## AlIn2AsP2 (P3m1): biaxial strain in the (0001) plane required for a given minimum direct gap

Task: find the biaxial strain in the (0001) plane that brings the minimum direct gap of AlIn2AsP2 (P3m1) to 0.89 eV (tolerance 0.03 eV). Method: G0W0@PBE, program: ABINIT. The crystal structures had been relaxed with PBE beforehand. The calculations are restricted to the settings -3, -1.5, 0, +1.5 and +3 %.

At 0 %, the first run yields 1.37 eV. This is too high. One run does not show which way to go, so a second run is made at -1.5 %. It gives 1.45 eV. The step was in the wrong direction. At +1.5 %, on the other side, the value is 1.14 eV. A line through the last two points meets the target at about +3.9 %. The run at +3 %, the nearest setting, yields 0.89 eV. This meets the target 0.89 eV within the tolerance. The search ends, having taken four runs.